Which biaxial strain in the (111) plane gives RbZnF3 (cubic perovskite) a minimum direct gap of 6.949 eV, to within 0.010 eV? This is determined by calculations with HSE06@PBE in GPAW 26.7.0. Structure relaxation was done separately, with PBE, before these calculations. The choice of setting is restricted to 0, +0.5, +1 and +1.5 %.

The search begins at +1 %, which gives 6.923 eV. Since one run cannot show the direction, and the value is below the target, the next run is at 0 %. It yields 7.060 eV. Next is +0.5 %, between 0 % and +1 %, whose results enclose the target. It gives 6.991 eV. Result: no setting within tolerance. Best available is +1 % at 6.923 eV. The target of 6.949 eV falls between +0.5 % and +1 %, and a linear fit between them gives about +0.81 %.